GLLB-SC calculations in GPAW are used to identify, among 15 crystals that contain gallium, a crystal whose effective electron mass equals 0.289 mₑ within 0.010 mₑ. One candidate is calculated at a time. All calculations were carried out on structures previously relaxed with PBEsol. Earlier calculations provide the band gap of every candidate, and these values are collected below.

```
candidate    structure  band gap (eV)
Al4Ga4AsP7        P3m1            2.0
GaAl3N4           C2/m            4.4
Al2GaInO6           R3            5.5
Ga3As2P           Pmm2            1.6
GaAlN2             R3m            4.4
AlGaO3             R3c            6.5
GaIn3P4           Amm2            1.4
GaAgTe2          I-42d            0.8
AlGa3O6             Cm            5.2
Sc2GaN3          P-3m1            2.3
YAl2Ga4InN8         Pm            2.7
AlGa2As3         I-4m2            1.6
GaBP2             P3m1            0.7
Ga2O3             Ia-3            4.6
Al2GaN3             Cm            5.2
```

The choice of candidates is guided by earlier results for crystals that contain gallium, in which those with a larger band gap mostly show a larger effective electron mass. The search begins with GaAlN2, for which an effective electron mass of 0.245 mₑ is calculated. As the result is too low, AlGa3O6 is calculated next, its band gap of 5.2 eV being larger. It yields 0.334 mₑ. From a straight line through the two most recent results, a band gap of about 4.8 eV is expected to meet the target. Ga2O3 (4.6 eV) comes closest among those left and gives 0.285 mₑ. This crystal is therefore the one sought, and the search was ended after three runs.